**A crystal with the wanted effective electron mass, picked from crystals of space group P6_222**

Task: among 9 crystals of space group P6_222, find one with an effective electron mass of 0.33 mₑ to within 0.04 mₑ. Candidates are calculated one after another with r2SCAN in VASP.

Below is the minimum direct gap per candidate, as found in earlier calculations.

| candidate | minimum direct gap (eV) |
|---|---|
| SnO2 | 2.7 |
| SiO2 | 6.5 |
| SiS2 | 2.4 |
| TiO2 | 4.0 |
| CO2 | 7.0 |
| GeSe2 | 0.4 |
| GeS2 | 1.3 |
| SiSe2 | 1.3 |
| BeF2 | 9.0 |

Earlier results for crystals of space group P6_222 show that those with a larger minimum direct gap mostly have a larger effective electron mass, which helps pick the next candidate. First candidate: GeS2, with an effective electron mass of 0.21 mₑ. Below target. Next is SnO2, with a larger minimum direct gap (2.7 eV). Result: 0.36 mₑ. This is the crystal we were looking for, found after two runs.